Among 11 crystals of space group C2/m, I searched for the one whose formation energy is -1.061 eV/atom, with a tolerance of 0.070 eV/atom. I calculated the formation energy for each candidate in turn using PBEsol in VASP. Before calculating anything, I listed the known mean atomic mass of every candidate.

| candidate | mean atomic mass (u) |
|---|---|
| Al3Cu3Ag2 | 61 |
| Ti7C2N5 | 31 |
| NaTlSb2Se4 | 98 |
| MnZnSe2 | 70 |
| NaLi3Cr2O8 | 20 |
| NbVNi6 | 62 |
| Hf3Co4Ni2Si6 | 70 |
| Sr3Ru2S7 | 57 |
| YAlGaN3 | 38 |
| Cs2CuAgO2 | 78 |
| Ca2Ti3O8 | 27 |

For crystals of space group C2/m, earlier results suggest that the formation energy is mostly higher when the mean atomic mass is higher. I used this rule to pick candidates. For NaLi3Cr2O8, the first candidate, I got a formation energy of -2.041 eV/atom. This was too low, so I chose a crystal with a higher mean atomic mass next: YAlGaN3, whose mean atomic mass is 38 u. It gave -1.007 eV/atom. I took this crystal as the answer, having made two runs.